**Search among crystals of space group P6_3/mmc for a target minimum direct gap**

Which of 12 crystals of space group P6_3/mmc has a minimum direct gap of 3.66 eV, within 0.10 eV? The minimum direct gap is calculated with vdW-DF-C09 in SIESTA, one candidate at a time. Candidates, with their mean atomic mass as already known:

```json
[
  {"candidate": "MoTe2", "mean atomic mass (u)": 117.05},
  {"candidate": "YAlO3", "mean atomic mass (u)": 32.78},
  {"candidate": "Li3Bi", "mean atomic mass (u)": 57.45},
  {"candidate": "C", "mean atomic mass (u)": 12.01},
  {"candidate": "LiScO2", "mean atomic mass (u)": 20.97},
  {"candidate": "LiInO2", "mean atomic mass (u)": 38.44},
  {"candidate": "Si", "mean atomic mass (u)": 28.09},
  {"candidate": "WSe2", "mean atomic mass (u)": 113.93},
  {"candidate": "GaS", "mean atomic mass (u)": 50.89},
  {"candidate": "LiGaO2", "mean atomic mass (u)": 27.17},
  {"candidate": "LiAlO2", "mean atomic mass (u)": 16.48},
  {"candidate": "BN", "mean atomic mass (u)": 12.41}
]
```

The choice of the next candidate follows a trend from earlier results for crystals of space group P6_3/mmc: where the mean atomic mass is higher, the minimum direct gap is mostly smaller.

First, C is calculated. Result: 5.31 eV.

Above target, so the next candidate is GaS, with a higher mean atomic mass of 50.89 u. It gives 1.61 eV.

A straight line through the last two results puts the target at a mean atomic mass of about 29.35 u. Of the remaining candidates, Si comes nearest (28.09 u) and gives 1.17 eV.

The result for Si runs against the expected trend. The mean atomic mass does not fully determine the outcome. Further candidates follow. Since the value is below the target, the search moves to a lower mean atomic mass. LiAlO2, at 16.48 u, yields 3.74 eV.

This matches 3.66 eV within the tolerance. The search ends here.